## Selection of crystals that contain nitrogen by density

Among 13 crystals that contain nitrogen, one is sought whose density equals 5.6 g/cm³, to within 0.3 g/cm³. Candidates are calculated one after another with PET-OMat-S, using UPET 0.3.1.

The following table lists the candidates together with their mean atomic mass, which is already known.

```
candidate  structure  mean atomic mass (u)
Hf3CN2          Cmmm                 95.92
ZnGa2SiN4      I-42m                 36.12
YAlN2          P-3m1                 35.98
TaNbN2        Pmc2_1                 75.47
Ga5As2P2N         Pm                 57.44
Ti4CN3        I4/mmm                 30.69
Cr2W3N5        P-6m2                 72.55
Al2TeN          R-3m                 48.89
ZrTiVN3         P3m1                 38.68
ZrTi5N6         C2/m                 34.55
TiAlCN        P4/mmm                 25.22
YScAl2N4        P2/m                 30.48
TaMn6PtN2     P4/mmm                 73.37
```

For crystals that contain nitrogen, the mean atomic mass and the density have been found to rise together in most cases, which informs the selection of the next candidate.

The initial candidate, Cr2W3N5, gives a value of 12.4 g/cm³.

Since the value exceeds the target, the search turns to a crystal with a lower mean atomic mass, namely TiAlCN (25.22 u). The result is 4.4 g/cm³.

A straight line through the last two results places the target at a mean atomic mass of about 32.32 u. Among the remaining candidates, Ti4CN3 comes nearest, with 30.69 u, and gives 5.2 g/cm³.

A linear estimate based on the last two calculations gives a mean atomic mass of approximately 33.42 u. The search continues with ZrTi5N6, whose mean atomic mass of 34.55 u is the nearest available, and obtains 5.7 g/cm³.

This crystal is therefore the one sought, and the search concludes.